Out of 9 crystals of space group Pm-3m, one is sought whose bulk modulus equals 48 GPa within 9 GPa. The bulk modulus is computed candidate by candidate with r2SCAN+rVV10 in the unnamed code. Earlier calculations give the formation energy of each candidate. The values are listed below.

```
candidate  formation energy (eV/atom)
Ti4CN3                          -1.82
Mg3SnO                          -1.17
Yb3SnO                          -1.84
Sn3PbTe4                        -0.33
SnPb3Te4                        -0.44
Mg3ZnO4                         -2.67
Ca3SnO                          -1.85
Ti4C3N                          -1.34
SnPb3O                          -0.33
```

For crystals of space group Pm-3m, the bulk modulus has mostly decreased as the formation energy increased in earlier results. The choice of the next candidate follows this pattern. For the first candidate, Mg3ZnO4, the bulk modulus is 176 GPa. Too high a value calls for a higher formation energy. The candidate Ti4CN3, with -1.82 eV/atom, is calculated next and gives 295 GPa. The result for Ti4CN3 moved away from the target, against the rule of thumb. The formation energy is therefore not all that counts. The search goes on. Since the result is too high, a candidate with a higher formation energy is chosen. Sn3PbTe4 has a formation energy of -0.33 eV/atom and gives 46 GPa. This crystal meets the target of 48 GPa within the tolerance. Three runs were needed in total.